Biaxial strain in the (111) plane required for a given strain normal to the plane of Rb2AgSbCl6 (Fm-3m)

For Rb2AgSbCl6 (Fm-3m), the biaxial strain in the (111) plane is varied until the calculated strain normal to the plane equals −1.475 % within 0.300 %. All runs use r2SCAN in GPAW 26.7.0. Only the following settings can be evaluated: -2.4, -1.2, +1.2 and +2.4 %.

A first calculation at −2.4 % yields 3.069 %.

The value so far is too high. Since a crystal that is stretched in a plane usually gets thinner across it, the next run uses −1.2 %, which gives 1.519 %.

From a straight line through the previous two points, the target should be reached at roughly +1.1 %. The next run, at +1.2 %, gives −1.467 %.

This is within tolerance. The setting +1.2 %, giving −1.467 %, is therefore accepted after three runs.

For reference, the complete set of runs is tabulated below in the sequence in which they were carried out.

```
strain (%)  normal strain (%)
−2.4                    3.069
−1.2                    1.519
1.2                    −1.467
```